This section looks for a formation energy of -0.51 eV/atom, within 0.02 eV/atom, among 9 crystals that contain tellurium. We compute the formation energy of each candidate separately, with PBEsol in GPAW.

The mean atomic mass of each candidate is already known. The table lists it.

| candidate | structure | mean atomic mass (u) |
|---|---|---|
| Zr2TeS3 | R-3m | 67.7 |
| Mg3Zn5Cd2Te10 | Pm | 95.0 |
| LiGaTeS | Aem2 | 59.1 |
| Mg2ZnCdTe4 | P3m1 | 92.1 |
| SnPb2TeS2 | C2/m | 120.8 |
| Pb10TeSe5S4 | Amm2 | 136.1 |
| GaAgTeSe | I2_12_12_1 | 96.0 |
| Cd4Te3S | Pm | 108.1 |
| Ba2FeTe3 | P-6 | 118.9 |

In earlier results for crystals that contain tellurium, the mean atomic mass and the formation energy mostly rise together. A higher mean atomic mass thus points to a higher formation energy. This guides the choice.

Ba2FeTe3 is calculated first. It gives -0.64 eV/atom. This lies below the target. We therefore try Pb10TeSe5S4, whose mean atomic mass is higher, at 136.1 u. Its result is -0.52 eV/atom. This meets the target of -0.51 eV/atom, so the search ends here.